A crystal with a shear modulus of 110.7 GPa, within 4.0 GPa, was sought among 14 crystals of space group C2/m. The shear modulus was calculated for one candidate after another with PBEsol in the unnamed plane-wave code.

Earlier calculations have already provided the volume per atom of every candidate. These values are listed here:

```
candidate    volume per atom (Å³)
LiAsSe2                      20.5
Nb2Mo3                       16.1
CaMgSe2                      27.5
Ca2Mg4TeS5                   20.4
Mg6Se5S                      19.8
Mg4ZnO5                       9.4
GeSn2Te2Se2                  27.3
SrTaNO2                      13.0
InCuSe2                      20.2
Zr3Ti4N7                     10.4
NiCuAg2Sn4                   19.8
Ca6Ge2SO                     23.7
RbK5F6                       19.2
HgSn5Se6                     25.7
```

The candidates were chosen with the help of earlier results for crystals of space group C2/m, in which a larger volume per atom mostly goes together with a lower shear modulus.

The first calculation was done for HgSn5Se6 and gave a shear modulus of 18.2 GPa. Too low a result was obtained, and the next candidate, SrTaNO2, was picked for its smaller volume per atom of 13.0 Å³. Its result is 111.1 GPa. This lies within the tolerance, and the search was stopped after two runs, with this crystal as the result.